## Finding the biaxial strain in the (111) plane that gives CaO (rock salt) a chosen birefringence

The task was to set the biaxial strain in the (111) plane so that CaO (rock salt) had a birefringence of 0.0130, within 0.0010. Calculations with PBEsol in the unnamed code answered it. Runs were possible only at -1.6, -0.8, 0, +0.8 and +1.6 %.

The search began at +1.6 %, which gave -0.0112. The first run had used the setting at one end of the range. Its result was too low. Only settings on one side were left. The next was +0.8 %. It gave -0.0059. Fitting a straight line to the last two points gave about -2.05 %. At -1.6 %, the nearest available setting, the value was 0.0124. That fell within the tolerance. No further run was needed.